**Screening crystals that contain nitrogen for a wanted mean nearest-neighbour distance**

Question: which of 15 crystals that contain nitrogen has a mean nearest-neighbour distance of 2.229 Å, within 0.020 Å? The mean nearest-neighbour distance is calculated for one candidate at a time, with PET-OMAD-S in UPET 0.3.1. Known mean atomic masses of the candidates:

| candidate | structure | mean atomic mass (u) |
|---|---|---|
| Hf4CN3 | Cmmm | 96.0 |
| In3PN2 | P3m1 | 67.2 |
| ScAlB2N4 | R3m | 18.7 |
| Ga4SbAs2N | Pmm2 | 70.6 |
| InBN2 | P3m1 | 38.4 |
| Li3TlH8N4 | I-4 | 18.1 |
| ZrNbN2 | P4/mmm | 53.0 |
| Ti4CN3 | Pm-3m | 30.7 |
| HfNb5C3N3 | Cm | 60.1 |
| ZrHf3Ti2N6 | C2/m | 67.2 |
| CsN2 | I4/mmm | 53.6 |
| YSc2InN4 | R3m | 43.7 |
| ZnGeN2 | R-3m | 41.5 |
| ScAlIn2N4 | P4mm | 44.7 |
| Sc5GaN6 | P-6m2 | 31.5 |

Choice of candidate uses a trend from earlier results: among crystals that contain nitrogen, those with a higher mean atomic mass mostly have a larger mean nearest-neighbour distance. Starting with ZnGeN2, the mean nearest-neighbour distance comes out at 2.077 Å. To bring the value up, ZrNbN2 is chosen (mean atomic mass 53.0 u, higher). Result: 2.232 Å. That matches. Search done after two runs.